# Search of crystals of space group Amm2 for a wanted mean nearest-neighbour distance

It was to be found which of 17 crystals of space group Amm2 reaches a mean nearest-neighbour distance of 2.0582 Å, within 0.0400 Å. For this, the candidates were calculated one at a time with r2SCAN+rVV10, using VASP.

Known values of the mean atomic mass for all candidates are listed below.

| candidate | mean atomic mass (u) |
|---|---|
| Cd2SeS | 84.0 |
| Ga2PN | 46.1 |
| CrTeO6 | 34.4 |
| NaTa2AgO6 | 58.9 |
| CuAgGe4N6 | 45.5 |
| AlB5P3N3 | 18.0 |
| Mo2Si3Ge | 58.1 |
| SnPbSeS | 109.2 |
| TiAl4Ni | 35.7 |
| BaTi2PbO6 | 53.6 |
| AlB5P6 | 22.2 |
| CsNaTa2O6 | 61.4 |
| In4AsP3 | 78.4 |
| KNaTa2O6 | 52.0 |
| W2Si3Ge | 87.4 |
| SnPbSe2 | 121.0 |
| AlBN2 | 16.5 |

For crystals of space group Amm2, a higher mean atomic mass has been found in earlier results to go mostly with a larger mean nearest-neighbour distance. The choice was guided by this.

1. First, SnPbSe2 was calculated, with a result of 2.7651 Å.
2. The result exceeded the target, and CsNaTa2O6, whose mean atomic mass was 61.4 u, was chosen for its lower mean atomic mass. It gave 2.0888 Å.

This lies within the tolerance, and the search was stopped after two runs, with this crystal as the result.